Among 13 films with (11-20) faces, we look for one whose ionisation energy is 4.764 eV, allowing 0.090 eV. Each candidate's ionisation energy is calculated in turn using PBE+D4 in CP2K. Before these calculations, the structures were relaxed with PBE, which is not the method used for the values themselves.

We begin from the band gaps obtained in earlier calculations, shown for each candidate in the table that follows.

| candidate | crystal structure | film | band gap (eV) |
|---|---|---|---|
| GaCuAsBr(11-20) | R3m | 8.1 Å | 1.312 |
| NaAuTe(11-20) | P6_3/mmc | 4.7 Å | 0.495 |
| Hg2SeS(11-20) | P3m1 | 4.3 Å | 1.495 |
| AlGa2As3(11-20) | P3m1 | 10.2 Å | 0.861 |
| HgCdSe2(11-20) | P3m1 | 4.4 Å | 1.901 |
| BaCd2Sb2(11-20) | P-3m1 | 7.3 Å | 0.466 |
| LuAlO3(11-20) | R3c | 5.2 Å | 3.326 |
| Al2CS(11-20) | R-3m | 6.4 Å | 0.473 |
| AlGaPN(11-20) | R3m | 7.0 Å | 0.684 |
| MgHg2SeS2(11-20) | P3m1 | 4.3 Å | 2.139 |
| Al5As3P2(11-20) | R3m | 4.0 Å | 2.116 |
| Al8SbAs4P2N(11-20) | – | 8 Å, N at the surface | 1.245 |
| GaBPN(11-20) | R3m | 4.8 Å | 0.479 |

Within films with (11-20) faces, those with a larger band gap have in earlier results mostly shown a higher ionisation energy, so the band gap serves as a guide when choosing among the candidates. Beginning with NaAuTe(11-20), we find an ionisation energy of 3.498 eV. That is too low, so the next candidate should have a larger band gap: HgCdSe2(11-20), with 1.901 eV, which gives 5.677 eV. The linear estimate from the last two results is a band gap of roughly 1.312 eV. Among those left, GaCuAsBr(11-20), at 1.312 eV, is nearest, and its calculation gives 5.168 eV. Taking the last two results as points on a straight line places the target at a band gap near 0.845 eV. With 0.861 eV, AlGa2As3(11-20) is the nearest remaining candidate. It gives 4.923 eV. The value is too high. A smaller band gap should help, so we take AlGaPN(11-20), whose band gap is 0.684 eV, and obtain 4.810 eV. This crystal satisfies the target of 4.764 eV, which ends the search.